At which thickness of a film with (10-10) faces does the surface energy of AlInCu2O4 (P-3m1) come to 0.63 J/m², within a tolerance of 0.01 J/m²? Calculations with PBEsol, carried out in VASP, are used to answer this. Runs were possible at 5.3, 8, 10.6 and 13.3 Å only, and the discussion below is confined to these settings.

As a starting point, the calculation at 5.3 Å gives 0.67 J/m². With the initial run placed at the end of the range and its result lying above the target, every remaining candidate setting lies on a single side. Of these, 8 Å is taken next, and it gives 0.63 J/m². As this value is within the tolerance of the target, the search is concluded, having required two runs in total.